The task is to find one of 11 crystals of space group Cm whose formation energy is -0.287 eV/atom, within 0.040 eV/atom. The formation energy is obtained from calculations with PBEsol in VASP 6.6.1, made for a single candidate at a time.

The mean nearest-neighbour distance of each candidate is already known from earlier calculations and is listed in the following table.

| candidate | mean nearest-neighbour distance (Å) |
|---|---|
| Al2GaAs2P | 2.3964 |
| Cd6TeSe4S | 2.6153 |
| Pt2SnPb7 | 2.8606 |
| GaAlN2 | 1.9080 |
| MgZn6SnO8 | 1.9882 |
| ZnCd2Hg3Te3Se3 | 2.6467 |
| Al2In3SbP4 | 2.4604 |
| In4As2PN | 2.3842 |
| Al3Ga5As4P4 | 2.3829 |
| Al5GaP3N3 | 2.0557 |
| AlInB2Sb4 | 2.4041 |

Among crystals of space group Cm, a larger mean nearest-neighbour distance has mostly gone together with a higher formation energy in earlier results. The search makes use of this tendency.

For the first candidate, Al2GaAs2P, the formation energy is found to be -0.431 eV/atom. This is too low, so a crystal with a larger mean nearest-neighbour distance comes next: Al2In3SbP4, whose mean nearest-neighbour distance is 2.4604 Å. It gives -0.257 eV/atom. This meets the target -0.287 eV/atom within the tolerance, and the search among the crystals concludes after two runs.